**Search over share of Ir replaced by Co for a set formation energy in Ga3Ir (P4_2/mnm)**

Question: which share of Ir replaced by Co brings the formation energy of Ga3Ir (P4_2/mnm) to -0.354 eV/atom, within 0.005 eV/atom? Method: MACE-MPA-0 in MACE 0.3.16. Only 0, 25, 50, 75 and 100 % can be used as settings.

Starting at 100 % gives a value of -0.276 eV/atom. The search began at the end of the range. That first value was too high. So the remaining settings all lie on one side. Next comes 75 %, which gives -0.298 eV/atom. A straight line through the last two runs reaches the target at about 11 %. The nearest available setting is 0 %. It gives -0.369 eV/atom. The next setting comes from a straight line through the last two runs, which gives about 16 %. The nearest available choice is 25 %. The run there gives -0.346 eV/atom. The target of -0.354 eV/atom is bracketed by 0 % and 25 %. These are adjacent settings. Neither result lies within the tolerance. 25 % gives the closest value, -0.346 eV/atom. On a straight line between the two, the target is reached at about 16 %.